Ge2SnC3 (Imm2): setting the band gap by way of the thickness of a hydrogen-capped film with (010) faces

Using PBEsol in the unnamed plane-wave code, we look for the thickness of a hydrogen-capped film with (010) faces that brings the band gap of Ge2SnC3 (Imm2) to 1.439 eV, within 0.020 eV. Now, runs can be done at 5, 10, 15 and 20 Å, but not at any other setting.

Our opening run at 5 Å yields 2.495 eV. The first run lay at the limit of the available settings, and its value is too high. Of the settings left, 10 Å is taken next. The result is 1.841 eV.

The step was in the right direction but too small. At 15 Å, further on, we get 1.507 eV. We're heading in the right direction, just not far enough yet. Going on to 20 Å gives 1.449 eV. That result is within the tolerance, and the search ends.